The question addressed is which of 11 crystals of three elements has a transverse speed of sound of 2.070 km/s, within 0.100 km/s. The transverse speed of sound is calculated one candidate at a time with PBE in the unnamed code. Values of volume per atom from earlier calculations are given below for each candidate.

| candidate | volume per atom (Å³) |
|---|---|
| Zn2NiO3 (P-3m1) | 9.9 |
| CaMnSe2 (I4_1/amd) | 23.1 |
| YAl5N6 (C2/m) | 9.6 |
| Pt2SiGe (P4/mmm) | 15.4 |
| Cd2TeSe (R3m) | 32.9 |
| Al5InN6 (P31m) | 11.4 |
| LiAl2Co (Heusler) | 12.6 |
| NbSn3S8 (R-3m) | 24.2 |
| MgGeO3 (R-3) | 10.1 |
| Y3In2N5 (R-3m) | 14.0 |
| CsTe2O6 (R-3m) | 16.4 |

Among crystals of three elements, a larger volume per atom has mostly been found together with a lower transverse speed of sound in earlier results. The choice of the next candidate is guided by this.

A first calculation was made for LiAl2Co, giving 4.207 km/s. That is too high, so the next candidate should have a larger volume per atom: CaMnSe2, with a volume per atom of 23.1 Å³. It gives 2.573 km/s. A straight line through the last two results puts the target at a volume per atom of about 26.3 Å³. Of the remaining candidates, NbSn3S8 comes nearest (24.2 Å³), and it gave 2.220 km/s. Since the result was too high, Cd2TeSe was chosen next for its larger volume per atom of 32.9 Å³. A value of 1.603 km/s was obtained. At this stage the search is considered complete, with no crystal found. The results so far, read together with the search rule, point to a volume per atom between 24.2 Å³ and 32.9 Å³. No untried candidate is located in that range. Of all the results, the one for NbSn3S8 came closest, at 2.220 km/s. The total effort amounted to four runs.